The aim here is to find the biaxial strain in the (0001) plane at which the volume per atom of GaBPN (P3m1) reaches 12.23 Å³, within 0.04 Å³. Calculations with AM05 in VASP 6.6.1 provide the answer. Because runs can only be performed at 0, +1.2, +2.4 and +3.6 %, the question comes down to choosing among these settings.

The first run, at +3.6 %, gives 12.46 Å³. It is known that stretching a crystal usually gives it more volume. Since the value found so far is too high, the search shifts accordingly to +2.4 %, where the result is 12.20 Å³. This is within the tolerance of the target value, so no further runs are needed.